This search looks for the strain along [11-20] under uniaxial stress that brings the maximum zone-centre phonon frequency without LO shift of SiGe (wurtzite) to 407.7 cm⁻¹ (tolerance 0.2 cm⁻¹). Calculations use PBE in VASP 6.6.1. The available settings are limited to -4.5, -3, -1.5 and 0 %, and the answer must be sought among these.

At 0 % the first run comes out at 395.2 cm⁻¹. First run was at the edge of the available settings, and the value fell short. That leaves only settings on one side to try. Running -1.5 % next: 402.0 cm⁻¹.

Going by a linear estimate, about -2.8 %. The nearest setting is -3 %, giving 407.7 cm⁻¹. Close enough to 407.7 cm⁻¹, so we're done.

All runs so far, in the order we ran them:

```
strain (%),"max. phonon at Γ, no LO shift (cm⁻¹)"
0,395.2
-1.5,402.0
-3,407.7
```